Which biaxial strain in its plane gives ZrS2 (single layer) a minimum optical phonon frequency of 146.64 cm⁻¹, within 0.50 cm⁻¹? This is determined with PBE in CP2K 2026.2. Runs are possible only at the following settings: -2, -1, 0, +1 and +2 %.

A first run at 0 % yields 144.98 cm⁻¹. Too low. With one run the direction is unknown, so a second run is made at +1 %: 141.16 cm⁻¹.

Wrong direction. The next run, at -1 % on the other side, gives 147.64 cm⁻¹. Between the neighbouring settings -1 % and 0 % the result passes 146.64 cm⁻¹ without either coming within the tolerance. The nearest result is 147.64 cm⁻¹, for -1 %. A straight line between the two gives the target at about -0.6 %.